We search 10 crystals of four elements for one with a transverse speed of sound of 4.965 km/s to within 0.100 km/s, computing each candidate in turn with PBEsol in the unnamed code. The mean atomic mass of each candidate is already known and listed below.

| candidate | structure | mean atomic mass (u) |
|---|---|---|
| TaVMoP3 | P-6 | 70 |
| HfNbCN | P4/mmm | 74 |
| Li2Ga2Se3S | C2 | 53 |
| Ti2VSi4Ge2 | C222 | 45 |
| TlCd2AgSe4 | I-42m | 107 |
| TaAlCN | P3m1 | 58 |
| Al2InAs2P | P3m1 | 58 |
| ZrTiNb2N4 | P4mm | 48 |
| GaIn2As2N | I-4m2 | 77 |
| Mg2CdHg3S6 | Cm | 80 |

Earlier results for crystals of four elements show that a higher mean atomic mass mostly goes with a lower transverse speed of sound, which guides the choice of candidates. For Li2Ga2Se3S, the first candidate, the transverse speed of sound comes out as 2.143 km/s. Too low: the next candidate needs a lower mean atomic mass. Ti2VSi4Ge2, at 45 u, yields 4.900 km/s. The search concludes with this crystal, which matches the target.